This section seeks the biaxial strain in the (110) plane at which AlP (zinc blende) attains a phonon-limited electron mobility at 300 K of 532 cm²/(V s), to within 3 cm²/(V s), using r2SCAN as implemented in VASP. The mobility also draws on other calculations: HSE06 bands from VASP, and GGA electron–phonon couplings from Quantum ESPRESSO. Calculations are available only at -1, -0.5, 0, +0.5 and +1 %, so the answer can be given only in terms of these settings.

Starting at 0 %, the first run returns 550 cm²/(V s).
This value is above the target, and to find out which way to proceed a second run is made at +0.5 %, which gives 534 cm²/(V s).
Since this agrees with the target of 532 cm²/(V s) within the tolerance, no further runs are needed.